We search among 16 films that contain nitrogen for one whose ionisation energy equals 6.03 eV to within 0.10 eV. Each candidate is calculated in turn, using HSE06@PBE in GPAW. The structures used here were not relaxed with the same method but had been relaxed beforehand with r2SCAN. The table below lists, for each candidate, the band gap obtained in earlier calculations.

| candidate | crystal structure | film | band gap (eV) |
|---|---|---|---|
| AlGa3P2N2(010) | Cm | 5.3 Å | 1.9 |
| GaAlN2(11-20) | P3m1 | 6.3 Å | 3.5 |
| AlGa2N3(100) | Imm2 | 7.9 Å | 3.1 |
| AlB2N3(010) | Cc | 12.1 Å | 3.8 |
| Al2PN(010) | Cm | 15.6 Å | 3.2 |
| Al3AsPN(010) | Imm2 | 7.4 Å | 1.5 |
| AlB3P2N2(010) | Cm | 4.6 Å | 1.3 |
| Ge2SnN4(010) | P2_1/m | 4.8 Å | 0.9 |
| BN(110) | zinc blende | 7.6 Å | 3.9 |
| Si2N2O(110) | Cmc2_1 | 18.9 Å | 5.3 |
| Si3N4(0001) | P6_3/m | 7.3 Å | 3.4 |
| SrZn2N2(11-20) | P-3m1 | 3.6 Å | 1.4 |
| YGaIn2N4(010) | Cm | 3.6 Å | 2.5 |
| AlN(110) | zinc blende | 7.8 Å | 3.6 |
| GeSnN2(010) | Ima2 | 7.7 Å | 1.9 |
| Si3As3N(0001) | P6_3/m | 7.7 Å | 1.1 |

In earlier results for films that contain nitrogen, a larger band gap has mostly been accompanied by a higher ionisation energy. We use this trend to decide which of the candidates to examine.

We start with Si2N2O(110), for which the calculation gives 7.67 eV. Because the last value is too high, the next candidate should have a smaller band gap. Al2PN(010), at 3.2 eV, is chosen and yields 6.01 eV. This crystal is therefore the one the search was looking for.